The target is a net spin moment per atom of 0.29 μB, with a tolerance of 0.06 μB. There are 12 crystals of space group C2/m to choose from. We calculate them one at a time, with PBEsol in Quantum ESPRESSO.

Here is a table of the density of states near the Fermi level for all candidates. The values come from earlier calculations.

```
candidate	DOS within 0.2 eV of the Fermi level (states/eV per atom)
V3Te4	0.8
MnCrB8	0.2
Fe4Ni3Pt	0.6
FeNi3	1.2
AlFeBi2O6	0.3
LaCoAs3	0.5
CrFe4	0.9
Co2NiPt	1.0
Co6Pd	1.0
CrAl8Mo	0.4
CrNiB8	0.4
Mn2ZnNi4Ge	0.5
```

Here is a useful pattern from earlier results. Among crystals of space group C2/m, the net spin moment per atom is mostly larger when the density of states near the Fermi level is higher. This guides the search.

Our first choice is Mn2ZnNi4Ge. For it we obtain 1.01 μB.

The value lies above the target. The next candidate should have a lower density of states near the Fermi level. MnCrB8 has 0.2 states/eV per atom, and it gives 0.05 μB.

A straight line through the last two results puts the target at a density of states near the Fermi level of about 0.3 states/eV per atom. Of the remaining candidates, AlFeBi2O6 comes nearest (0.3 states/eV per atom), and it gives 0.23 μB.

This crystal fits. The search is over.